**Matching a target density of states near the Fermi level within crystals of space group C222**

One candidate at a time, WC runs in FLEUR MaX-R8.1 look for a crystal among 10 crystals of space group C222 with a density of states near the Fermi level of 1.1 states/eV per atom, within 0.1 states/eV per atom. Before these calculations, the crystal structures had been relaxed with r2SCAN.

The mean atomic mass of each candidate is already known:

```
candidate,mean atomic mass (u)
NbV2Si6,40.4
TiTa2Si6,64.3
TiNb2Si6,44.7
Ti2NbAl6,38.9
NbW2Si6,69.9
Ti2Al6Mo,39.3
Ti2TaAl6,48.7
TiV2Si6,35.4
NbMo2Si6,50.4
TiMo2Si6,45.4
```

The choice is guided by earlier results for crystals of space group C222: a higher mean atomic mass has mostly come with a lower density of states near the Fermi level.

First candidate: NbMo2Si6, with a density of states near the Fermi level of 0.3 states/eV per atom. The result is too low. Next comes Ti2NbAl6, whose mean atomic mass is lower (38.9 u). It gives 1.1 states/eV per atom. This crystal fits the target, so the search stops here.